Among 14 crystals of space group Imm2 that contain sulfur, I look for one with a formation energy of -0.4289 eV/atom, allowing 0.0400 eV/atom either way. Each candidate is calculated separately with PBEsol in GPAW 26.7.0.

As a guide, here is the known mean atomic mass of each candidate.

```json
[
  {"candidate": "ZrHfSi2SeS", "mean atomic mass (u)": 72.82},
  {"candidate": "Nb2SnS", "mean atomic mass (u)": 84.15},
  {"candidate": "Ga2Sb2Te4SeS", "mean atomic mass (u)": 100.44},
  {"candidate": "Ge5Te2Se2S", "mean atomic mass (u)": 80.84},
  {"candidate": "Cd5Te4S", "mean atomic mass (u)": 110.45},
  {"candidate": "CsInP2S6", "mean atomic mass (u)": 50.20},
  {"candidate": "Nb2SiS", "mean atomic mass (u)": 61.49},
  {"candidate": "In4Cu4Se7S", "mean atomic mass (u)": 81.15},
  {"candidate": "Sc4Cu4Se7S", "mean atomic mass (u)": 63.68},
  {"candidate": "Sc2GeTeSeS2", "mean atomic mass (u)": 61.89},
  {"candidate": "Zn5SeS4", "mean atomic mass (u)": 53.41},
  {"candidate": "Cd2HgTe2S", "mean atomic mass (u)": 118.78},
  {"candidate": "Nb2PbS", "mean atomic mass (u)": 106.27},
  {"candidate": "Nb2GeS", "mean atomic mass (u)": 72.63}
]
```

For crystals of space group Imm2 that contain sulfur, earlier results suggest that the formation energy is mostly higher where the mean atomic mass is higher. I let this guide the search.

For Nb2SiS, the first crystal I calculate, the result is -0.8368 eV/atom. That is too low, so I turn to a crystal with a higher mean atomic mass: In4Cu4Se7S, whose mean atomic mass is 81.15 u. It gives -0.4215 eV/atom. This crystal meets the requirement, so no further candidates need to be checked.